For WO3 (P6/mmm), the task is to locate the pressure that gives a lattice parameter a of 7.4090 Å, with a tolerance of 0.0040 Å. The runs are done with PBEsol in VASP. Runs exist for 0, 1.5, 3 and 6 GPa and for no other settings, so the question has to be answered on this grid.

We start at 3 GPa and obtain 7.3646 Å. Our current result is too low. We know from physics that pressure usually shortens the lattice parameters. This points to 0 GPa as the next setting, and the calculation gives 7.4074 Å. With this value inside the tolerance, the search is complete after two runs.